Question: which of the 14 crystals that contain oxygen reaches a band gap of 4.40 eV, within 0.20 eV? It is answered by calculating one candidate at a time with LDA in Quantum ESPRESSO. All structures come from an earlier relaxation with r2SCAN+D3(BJ), a different method. The mean atomic mass of each candidate is already known:

| candidate | structure | mean atomic mass (u) |
|---|---|---|
| Zn2SO4 | P2/c | 32 |
| VClO | Pmmn | 34 |
| Ga2CdSiO6 | P-6m2 | 38 |
| Ag2TeO3 | Pma2 | 65 |
| AuO2F6 | P-1 | 38 |
| MgSn5O6 | Pm | 59 |
| ScHO2 | Cmc2_1 | 19 |
| BiClO | P4/nmm | 87 |
| BaSrTl4O4 | P2/m | 111 |
| H2O | Cmc2_1 | 6 |
| Cu2SO4 | P2/c | 32 |
| ScHO2 | Pnma | 19 |
| RuO4 | C2/c | 33 |
| Mg3H4O5 | P-3m1 | 13 |

Since earlier results for crystals that contain oxygen mostly pair a higher mean atomic mass with a smaller band gap, this trend directs the search.

The first candidate is BiClO, with a band gap of 2.47 eV. That is too low, so a crystal with a lower mean atomic mass comes next: MgSn5O6, with a mean atomic mass of 59 u. It gives 0.95 eV. This is a step in the wrong direction: MgSn5O6 does not follow the rule of thumb, showing that mean atomic mass is not the only factor. The search continues. Since the value is too low, the search moves to a lower mean atomic mass. The choice is H2O (6 u), which gives 5.46 eV. Since the value is too high, the search moves to a higher mean atomic mass. The choice is ScHO2 (Pnma) (19 u), which gives 4.56 eV. After four runs, ScHO2 (Pnma) gives 4.56 eV and so meets the target of 4.40 eV.